## Looking among crystals of space group R-3m that contain molybdenum for one with the wanted formation energy

The task is to pick out, from 11 crystals of space group R-3m that contain molybdenum, a crystal whose formation energy is 0.174 eV/atom within 0.030 eV/atom. Each candidate is calculated in turn with LDA, using SIESTA.

We already have the mean nearest-neighbour distance of each candidate from earlier calculations. I have listed them here:

| candidate | mean nearest-neighbour distance (Å) |
|---|---|
| CoRuMo4 | 2.4582 |
| Mo2SiC | 2.2398 |
| Nb2V2MoC5 | 2.1314 |
| Cu7Mo6 | 2.4485 |
| Ti2Nb2MoC5 | 2.1670 |
| CoPtMo2Si2 | 2.4060 |
| Nb2W3Mo3 | 2.7300 |
| TiMo3N4 | 2.1088 |
| Al4NiRhMo2 | 2.5483 |
| Ta2Nb2MoC5 | 2.1952 |
| AlMo | 2.7530 |

For crystals of space group R-3m that contain molybdenum, earlier results suggest that the mean nearest-neighbour distance and the formation energy mostly rise together: a larger mean nearest-neighbour distance tends to mean a higher formation energy. I chose the candidates with this in mind.

First came CoRuMo4. Its formation energy came out at 0.710 eV/atom. Too high, so the search moved to a smaller mean nearest-neighbour distance. The next candidate, Mo2SiC with 2.2398 Å, gave -0.159 eV/atom. Since the result is below the target, I moved to a larger mean nearest-neighbour distance and took CoPtMo2Si2 (2.4060 Å), which gave 0.131 eV/atom. A linear estimate from the last two results points to a mean nearest-neighbour distance of about 2.4306 Å. I took Cu7Mo6, the nearest of those left with 2.4485 Å, and got 0.184 eV/atom. Since that is close enough to 0.174 eV/atom, this crystal is the one the search was meant to find, and the search ends after four runs.